At what biaxial strain in the (001) plane is the density of BN (zinc blende) 3.621 g/cm³, to within 0.010 g/cm³? We find out with PBE+D4 calculations in VASP. Runs are possible only at -2, -1, 0, +1 and +2 %.

We start at +1 % and get 3.457 g/cm³. The value so far is too low. Since stretching a crystal usually lowers its density, the next run uses −1 %. It gives 3.566 g/cm³. A straight line through the last two runs reaches the target near −2.0 %. The nearest available setting is −2 %, which gives 3.623 g/cm³. The result is close enough to the target of 3.621 g/cm³. The search stops here.